Goal: a volume per atom of 13.171 Å³ for BaTiO3 (P4mm), within 0.040 Å³, by varying the pressure. All runs use PBE in VASP. Each run must use one of the following settings: 0, 2.5, 5 and 7.5 GPa.

Starting at 0 GPa, the result is 13.503 Å³.

With the value too high, the search moves toward 2.5 GPa because pressure lowers the volume per atom. That run gives 13.160 Å³.

The tolerance is met, which completes the search after two runs.

Interpolation between the runs puts an exact 13.171 Å³ at about 2.42 GPa.